Which of 10 crystals that contain barium reaches a mean nearest-neighbour distance of 3.58 Å, to within 0.05 Å? Candidates are calculated in turn with PET-OMat-S in UPET.

The mean atomic mass of each candidate is already known and listed below.

```
candidate	mean atomic mass (u)
BaSe (rock salt)	108.2
Ba2CuWO6 (I4/mmm)	61.8
BaSr2Cl6 (P-6)	58.4
Ba2HfReO6 (P4/mmm)	73.5
CsBaI3 (Pnma)	130.2
BaRu2Sb2S (P4/mmm)	102.5
BaNa2IN (P4/mmm)	64.8
Ba2VSbO6 (Amm2)	54.3
BaLa2ZrO6 (P2_1/c)	60.2
BaTiO3 (P4mm)	46.6
```

Earlier results show a trend among crystals that contain barium: the mean atomic mass and the mean nearest-neighbour distance mostly rise together, so a higher mean atomic mass points to a larger mean nearest-neighbour distance. The candidates are chosen accordingly.

The search opens with BaTiO3, at 2.09 Å.

The next candidate, BaSe, has a higher mean atomic mass of 108.2 u, chosen because the last result was too low. Its result is 3.34 Å.

Since the result falls short of the target, the next choice is CsBaI3, whose mean atomic mass of 130.2 u is higher. It yields 3.57 Å.

With this result the crystal sought is found, and no further candidates are examined.